For HfSnPb2O6 (I4mm), we look for the pressure at which the volume per atom equals 13.898 Å³ to within 0.030 Å³. Each run uses AM05 in SIESTA 5.4.2. Runs are possible only at 0, 2, 4 and 6 GPa, so the answer is limited to these settings.

The search begins at 4 GPa, which gives 13.719 Å³.
The current result is too low, and pressure lowers the volume per atom. The search accordingly continues with 0 GPa and obtains 14.090 Å³.
A straight line through the last two runs reaches the target at about 2.1 GPa. The nearest available setting is 2 GPa, which gives 13.900 Å³.
The result is close enough to 13.898 Å³, and no further runs are needed.